At what pressure does Co3Ni3Cu2 (R-3m) arrive at a lattice parameter a of 3.962 Å, give or take 0.006 Å? The search below answers this with PBE calculations in VASP. Because runs can only be performed at 0, 5, 10 and 20 GPa, the question comes down to choosing among these settings.

A first calculation at 0 GPa yields 3.996 Å.

So far the result is too high. Physics offers a guide here: pressure usually shortens the lattice parameters. Following that hint, the next run uses 10 GPa and yields 3.931 Å.

Fitting a straight line to the last two points puts the target near 5.2 GPa. At 5 GPa, the nearest setting available, the result is 3.961 Å.

That falls inside the tolerance, which brings the search to a close.